To determine the biaxial strain in the (001) plane at which Fe2CoPd (P4/mmm) attains a density of states near the Fermi level of 0.747 states/eV per atom, within 0.004 states/eV per atom, a series of PBEsol calculations was carried out in GPAW. Calculations are available only at -1.5, -1, -0.5 and 0 %, so the search is confined to these settings.

The value obtained at 0 %, the starting point, is 0.727 states/eV per atom.

With the first run placed at one end of the range of settings and its result too low, the remaining candidates all lay on one side, and the following run, at -0.5 %, gave 0.750 states/eV per atom.

This is close enough to the target of 0.747 states/eV per atom, and the search ended after two runs.

Exactly 0.747 states/eV per atom would correspond, by interpolation between the runs, to roughly -0.435 %.